Which strain along [001] under uniaxial stress gives Y2Pd2Pb (P4/mbm) the volume per atom we want?

At which strain along [001] under uniaxial stress does the volume per atom of Y2Pd2Pb (P4/mbm) reach 22.935 Å³, within 0.005 Å³? We answer this with PET-OMat-S calculations in UPET. Keep in mind that runs exist for -0.5, 0, +0.5 and +1 % only.

Starting at 0 %, we obtain 22.857 Å³. The current value is too low. We know that stretching a crystal usually gives it more volume. That points to +0.5 % as the next setting, and it gives 22.887 Å³. From a straight line through the last two points, the target should lie near +1.30 %. The closest setting we can use is +1 %, and there the result is 22.932 Å³. That is close enough to the target of 22.935 Å³, and we stop after three runs.